We look for the pressure at which the density of AlNi (CsCl type) reaches 6.511 g/cm³ within 0.020 g/cm³, and answer this with PET-MAD-S 1.6 calculations in UPET. The available settings are 0, 4, 8 and 12 GPa, and no others.

At 4 GPa, the first run yields 6.223 g/cm³. The current result is too low. It is known that pressure raises the density. The search accordingly steps to 12 GPa, where the value becomes 6.498 g/cm³. The value falls within the tolerance, and the search concludes here.